**Tuning the mean nearest-neighbour distance of AlGa (P4/mmm) through the pressure**

For AlGa (P4/mmm), we search for the pressure that gives a mean nearest-neighbour distance of 2.82 Å, within 0.01 Å, using PBE as implemented in GPAW. We compute this quantity only at 0, 2, 4, 6 and 8 GPa.

The search begins at 0 GPa, which yields 2.89 Å. Because pressure usually brings the atoms closer together and the present value is too high, we choose 4 GPa as the next setting. It gives 2.84 Å. Drawing a straight line through the two latest results places the target at about 5.6 GPa. At the nearest setting, 6 GPa, we find 2.82 Å. With this value inside the tolerance around the target of 2.82 Å, the search concludes.

For reference, the table below gives each run in chronological order.

| pressure (GPa) | mean nearest-neighbour distance (Å) |
|---|---|
| 0 | 2.89 |
| 4 | 2.84 |
| 6 | 2.82 |